In this example we search 13 crystals that contain nitrogen for one with a degree of spin polarisation near the Fermi level of 99 %, within 4 %. Each candidate's degree of spin polarisation near the Fermi level is calculated in turn with WC in GPAW 26.7.0. The crystal structures used here had already been relaxed with PBEsol, which is a different method.

For every candidate we already know the mean atomic mass, as shown in the following table.

```
candidate  structure  mean atomic mass (u)
VMoN2         P4/mmm                    44
TiCr3N4        Pm-3m                    32
MnBeN2      P6_3/mmc                    23
HfCrAlN3        I4mm                    50
Fe3N          P6_322                    45
Co4N           Pm-3m                    50
TaVN2         P4/mmm                    65
CrMoN2          R-3m                    44
CrMoN2        P4/mmm                    44
HfTiCrN3        I4mm                    53
ZrHfCrN3        I4mm                    61
Mg4VN4         P-43m                    23
Fe4N           Pm-3m                    47
```

A helpful pattern from earlier results on crystals that contain nitrogen is that a higher mean atomic mass usually comes with a lower degree of spin polarisation near the Fermi level. We follow it when choosing.

Our first calculation is for CrMoN2 (P4/mmm), and it gives 10 %. That is too low, so we pick a crystal with a lower mean atomic mass: MnBeN2, whose mean atomic mass is 23 u. It gives 98 %. That falls within the tolerance, so the search among the crystals is complete.